Which of 14 crystals of space group Fm-3m has a band gap of 5.55 eV, within 0.20 eV? The band gap is calculated with HSE06 in VASP, one candidate at a time. Geometries come from an earlier relaxation with r2SCAN. Known values of mean atomic mass for the candidates are as follows.

```
candidate   mean atomic mass (u)
Cs2AgAsBr6                 92.80
Sr2LaNbO6                  50.30
Cs2InAgI6                 124.99
Ba2TaAsO6                  62.65
Cs2InAgBr6                 96.79
Cs2InAgCl6                 70.12
TiGe2SnO6                  40.78
K2AuSbCl6                  60.96
Ba2TiRuO6                  51.96
Rb2MnF6                    37.76
Tl2SnCl6                   82.24
Cs2InAgF6                  60.25
Rb2PdF6                    43.48
Ge3Sn                      84.15
```

Guiding the choice is a trend from earlier results for crystals of space group Fm-3m: those with a higher mean atomic mass mostly have a smaller band gap.

For Tl2SnCl6, the first candidate, the band gap is 3.61 eV. Since the result falls short of the target, Cs2InAgF6 follows, with a lower mean atomic mass of 60.25 u, and yields 4.11 eV. With the value too low, TiGe2SnO6 is tried next for its lower mean atomic mass of 40.78 u. Result: 3.10 eV. Against expectation, TiGe2SnO6 lands further from the target. Clearly mean atomic mass alone does not decide, and the search continues. With the value too low, Rb2MnF6 is tried next for its lower mean atomic mass of 37.76 u. Result: 5.64 eV. That matches the target of 5.55 eV, so this is the crystal the search was looking for. Total: four runs.